The aim is the biaxial strain in the (0001) plane that brings the in-plane stress of Bi2TeSeS (R3m) to 0.6 GPa, within 0.1 GPa. Calculations with SevenNet-l3i5+D3(BJ) in SevenNet answer this. The accessible settings are limited to -1, -0.5, +0.5 and +1 %.

We start at −1 %, which gives −0.6 GPa. Because more stretching needs more tensile stress, a value that is too low calls for −0.5 %. This gives −0.3 GPa. A linear estimate from the last two runs puts the target at about +1.00 %. The nearest setting available is +1 %, which gives 0.6 GPa. This is within tolerance of the target, and the search ends.